The question addressed here is at which share of S replaced by Sb the lattice parameter a of Zn3SeS2 (Cm) reaches 14.5704 Å, within 0.0040 Å, and calculations with the chgnet package at the CHGNet 0.3.0 level are used to answer it. Because runs can be performed only at 0, 8.33, 12.5 and 25 %, the discussion that follows is confined to these settings.

The opening run is made at 12.5 % and returns 14.5781 Å. Being too high, the value calls for a second run to find the direction, and at 0 % this yields 14.5303 Å. Because the target falls between what was found at 0 % and at 12.5 %, the search continues at 8.33 %, between the two, and obtains 14.5693 Å. Since this meets the target of 14.5704 Å within the tolerance, the search ended here, having required three runs in all.

The runs described above are collected in the following table in the order in which they were carried out.

```
share replaced (%)	a (Å)
12.5	14.5781
0	14.5303
8.33	14.5693
```